At which biaxial strain in the (010) plane does the strain normal to the plane of W3MoSe8 (Imm2) come to 0.6 %, within 0.1 %? To answer this, PBE+D3(BJ) calculations are run in VASP 6.6.1 at several settings. Runs are available only at the following settings: -1.6, -0.8, +0.8 and +1.6 %.

The starting point is +0.8 %, and the result there is -0.3 %. The current result is too low. Since a crystal that is stretched in a plane usually gets thinner across it, the next setting is chosen on the side that corrects this, which is -1.6 %. It gives 0.6 %. With this result inside the tolerance, the workflow stops, having used two runs in total.